Which strain along [001] under uniaxial stress brings the uniaxial stress of YSc4GaN6 (P4mm) to 3.793 GPa, within 0.400 GPa, can be answered with PBEsol calculations in VASP, and that is what was done here. Only -2, -1, +1 and +2 % are available as settings for the runs.

A first calculation at +1 % comes out at 2.065 GPa.

At this point the result is too low. We know that more stretching needs more tensile stress, so the search moves to +2 %, and that run gives 3.901 GPa. That falls within the tolerance, so no further runs are needed.